## Screening of crystals of three elements for a target volume per atom

PBEsol calculations in VASP 6.6.1 are used to identify, among 10 crystals of three elements, a crystal whose volume per atom equals 15.47 Å³ within 0.70 Å³. One candidate is calculated at a time.

The following table gives the mean atomic mass of each candidate, which is known in advance.

| candidate | structure | mean atomic mass (u) |
|---|---|---|
| Fe4Co3Ni | Cmmm | 57.4 |
| MgAlMo4 | C2/m | 72.5 |
| HgPb2S3 | P3m1 | 118.5 |
| VPO5 | P4/n | 23.1 |
| MnFeSn4 | I422 | 97.6 |
| Ga3Bi2P | I-4m2 | 109.7 |
| SiCN2 | Pmn2_1 | 17.0 |
| BaBe2P2 | I4/mmm | 43.5 |
| TiSn2C3 | P3m1 | 53.6 |
| TaCoSn | half-Heusler | 119.5 |

Earlier results for crystals of three elements show that a higher mean atomic mass mostly goes with a larger volume per atom, and this trend is used to guide the choice of candidates. Calculation of the first candidate, SiCN2, gives 8.94 Å³. A higher mean atomic mass is sought next because the value is too low, and TiSn2C3, with a mean atomic mass of 53.6 u, gives 14.28 Å³. A straight line through the last two results places the target at a mean atomic mass of about 61.8 u. Of the remaining candidates, Fe4Co3Ni (57.4 u) lies closest and gives 10.97 Å³. The result for Fe4Co3Ni moves away from the target, contrary to the rule of thumb, indicating that mean atomic mass alone does not determine the outcome. The search is continued. As the result is too low, MgAlMo4 is calculated next, its mean atomic mass of 72.5 u being higher. It yields 15.88 Å³. This result is within the tolerance, so this crystal was identified as the one sought.